The density of SrCuTeF (P4/nmm) as a function of strain along [100] under uniaxial stress

We seek the strain along [100] under uniaxial stress for which the calculated density of SrCuTeF (P4/nmm) equals 6.219 g/cm³ within 0.005 g/cm³. All runs use PBEsol in the unnamed plane-wave code. Calculations are available only at the following settings: -2.4, -1.2, 0, +1.2 and +2.4 %.

The search starts at 0 %. The result there is 6.194 g/cm³. Result so far: too low. Physical basis for the next step: stretching a crystal usually lowers its density. Next setting: -1.2 %, giving 6.218 g/cm³. Since this value is within the tolerance, no further run is needed. In total, the search took two runs.